My goal was a Fermi velocity of 2.153 ×10⁵ m/s for MnFeCoNi (P2/m), within 0.005 ×10⁵ m/s, by adjusting the biaxial strain in the (001) plane. I did the calculations in VASP at the PBE level. I can't choose the setting freely. The runs can be done at -2.25, -1.5, -0.75 and 0 % and at no other values.

I started at -0.75 % and got 2.198 ×10⁵ m/s. The value was above the target. Since a single run doesn't show the direction, I made a second one at -1.5 %, which gave 2.228 ×10⁵ m/s. A linear estimate from the two latest runs gives about +0.37 %. The nearest available setting is 0 %, and there the result was 2.150 ×10⁵ m/s. This meets the target of 2.153 ×10⁵ m/s within the tolerance, and I ended the search after three runs.